### GeC (wurtzite): finding the biaxial strain in the (0001) plane that gives a chosen band gap

I looked for the biaxial strain in the (0001) plane at which GeC (wurtzite) has a band gap of 2.31 eV, allowing 0.01 eV either way, and used PBEsol in GPAW for every run. Runs can be done at -1, 0, +1 and +2 % and at no other setting.

The search began at 0 %, with a result of 2.26 eV.

The result lies below the target, but one run says nothing about the direction, so I added a run at -1 %. That gave 2.31 eV. Since this lies within the tolerance, no further runs were needed. The search took two runs in total.